At which pressure does the lattice parameter b of TiNi2RuSi8 (P2/m) reach 3.767 Å, to within 0.002 Å? We answer this with PBEsol calculations in CP2K. We can run the calculations at 0, 2, 4 and 6 GPa, and at no other settings.

We start at 0 GPa and obtain 3.779 Å. Because pressure usually shortens the lattice parameters, a value that is too high calls for 2 GPa next. This run gives 3.766 Å. That is close enough to the target of 3.767 Å, and the search stops.